Matching a wanted Young's modulus within crystals that contain phosphorus

Among 9 crystals that contain phosphorus, one with a Young's modulus of 62 GPa, within 2 GPa, is sought. Candidates are calculated one at a time with PBE+D3(BJ) in the unnamed plane-wave code.

The table lists the volume per atom of each candidate, as obtained in earlier calculations.

| candidate | volume per atom (Å³) |
|---|---|
| Al2PBrCl2 (P2/m) | 26.34 |
| P4Se5S (Cm) | 20.61 |
| Zr3HfP4I4 (P3m1) | 26.28 |
| AlBPN (P-6m2) | 14.08 |
| P2Se3 (C2/m) | 21.05 |
| PF5 (I4/m) | 13.13 |
| TaPBr8 (P2/m) | 28.89 |
| MgCdPI (P3m1) | 30.51 |
| TiGePTe2 (R3m) | 22.20 |

The choice is guided by earlier results for crystals that contain phosphorus: where the volume per atom is larger, the Young's modulus is mostly lower.

The search starts with Al2PBrCl2, whose Young's modulus comes out as 19 GPa. Too low. Next is P4Se5S, whose volume per atom is smaller at 20.61 Å³, giving 61 GPa. The value falls inside the tolerance, so the search stops with this crystal.